## Tuning the Fermi velocity of LiTiS2 (P-3m1) by biaxial strain in the (11-20) plane

LiTiS2 (P-3m1), Fermi velocity. Want 3.92 ×10⁵ m/s, within 0.01 ×10⁵ m/s. Will scan biaxial strain in the (11-20) plane. PBEsol calculations in Quantum ESPRESSO. Settings are limited to -0.8, 0, +0.8 and +1.6 %. Other values cannot be run.

First run at -0.8 %: 3.96 ×10⁵ m/s. The first run used the setting at one end of the range. Its value was too high. Only settings on one side are left, so +0.8 % is next. It gives 3.89 ×10⁵ m/s. From a straight line through the last two results: about +0.11 %. Nearest setting, 0 %, gives 3.93 ×10⁵ m/s. That is within the tolerance. We stop here.